We screen 14 crystals of space group P1 for a band gap of 0.9 eV, allowing 0.1 eV, with sequential r2SCAN calculations in GPAW. The crystal structures come from a prior relaxation with PBEsol.

The following table gives the known mean atomic mass of each candidate.

```
candidate       mean atomic mass (u)
AlGa3Pb2O8                     55.61
GeSnSeS3                       61.08
GaIn5As2P4                     76.46
Sc2TaNbO8                      40.98
Ge2SnPbSe2S2                   86.65
Al2GaAs2P                      50.75
NaLiLa2Ti4O12                  34.56
Al4GaAs2P3                     42.04
AlGa2As2P                      57.87
Zn6As2PBr3                     67.73
YScTa2O8                       51.98
ScAl4Ga2InO12                  29.96
Mg2Ag4Ge2Te5S3                 84.97
Al3In2BN6                      33.79
```

The choice of candidates follows a trend seen in earlier results for crystals of space group P1. In these, a higher mean atomic mass usually comes with a smaller band gap.

For Sc2TaNbO8, the first candidate, the calculation gives 3.2 eV.

A higher mean atomic mass should lower the result, so we calculate GaIn5As2P4, with 76.46 u, and find 0.9 eV.

With this result inside the tolerance, the search identifies this crystal and concludes after two runs.